Question: which pressure brings the minimum direct gap of Li5NCl2 (R-3m) to 2.5 eV, within 0.1 eV? Method: revPBE in Quantum ESPRESSO. PBEsol was used for the preceding structure relaxation. No setting other than 0, 3, 6 and 12 GPa is open for a run.

First run: 2.3 eV at 0 GPa.

The search began at the end of the range. That first value was too low. So the remaining settings all lie on one side. Next comes 3 GPa, which gives 2.5 eV. This is within the tolerance of the target. The search ends.